### Search among crystals with the rutile structure for a target lattice parameter a

Among 10 crystals with the rutile structure, we looked for a lattice parameter a of 4.925 Å to within 0.090 Å, calculating one candidate at a time with MACE-MPA-0 in MACE.

We used the known mean atomic mass of the candidates, listed here.

```json
[
  {"candidate": "VO2", "mean atomic mass (u)": 27.6},
  {"candidate": "IrSe2", "mean atomic mass (u)": 116.7},
  {"candidate": "Ti2N", "mean atomic mass (u)": 36.6},
  {"candidate": "MgH2", "mean atomic mass (u)": 8.8},
  {"candidate": "CaBr2", "mean atomic mass (u)": 66.6},
  {"candidate": "SnS2", "mean atomic mass (u)": 60.9},
  {"candidate": "CdF2", "mean atomic mass (u)": 50.1},
  {"candidate": "SnF2", "mean atomic mass (u)": 52.2},
  {"candidate": "PbCl2", "mean atomic mass (u)": 92.7},
  {"candidate": "GeO2", "mean atomic mass (u)": 34.9}
]
```

Earlier results had shown that, for crystals with the rutile structure, the mean atomic mass and lattice parameter a mostly rise together, a higher mean atomic mass going with a larger lattice parameter a. This informed the choice.

1. The first candidate was GeO2, and its lattice parameter a came out as 4.480 Å.
2. The value was below the target. We moved to a higher mean atomic mass and took SnF2 (52.2 u), which gave 5.569 Å.
3. From a linear estimate through the last two results, the target lay near a mean atomic mass of 42.0 u. Of the candidates left, Ti2N came closest with 36.6 u. It gave 4.943 Å.

That matched the target of 4.925 Å, and no further crystals were checked.